**Searching crystals of space group P-1 for a crystal with a given band gap**

Among 16 crystals of space group P-1, the search looks for one with a band gap of 1.22 eV, within 0.20 eV. Each candidate is calculated separately with r2SCAN in VASP 6.6.1. Values of the formation energy, known from earlier calculations, are available for every candidate:

```
candidate       formation energy (eV/atom)
BaGe2O5                             -2.220
AlAgPt2F12                          -2.052
Ba2Sr2Zr3HfO12                      -3.661
LaB2BrO4                            -2.933
RuP3                                -0.607
Cs3Mg3Br5Cl4                        -2.114
V2AlGaO8                            -2.589
Zr7As4O8                            -2.552
CuWS4                               -0.355
HfSiGeSnO8                          -2.522
MgZn2CoF8                           -2.835
Zn2PHS5                             -0.502
AlCu                                -0.238
CaCd3C4O12                          -1.730
Al2SiO5                             -3.261
Al2AgAu                             -0.219
```

Among crystals of space group P-1, a higher formation energy mostly goes with a smaller band gap, according to earlier results. This guides the choice of candidates.

First calculated is CaCd3C4O12. Its band gap comes out as 3.72 eV.

With the value too high, Al2AgAu follows, with a higher formation energy of -0.219 eV/atom. It yields 0.00 eV.

From the last two results, a linear estimate puts the target at about -0.715 eV/atom in formation energy. Among those left, RuP3 is nearest at -0.607 eV/atom, and its result is 1.18 eV.

This crystal is the one that was looked for, and the search ends after three runs.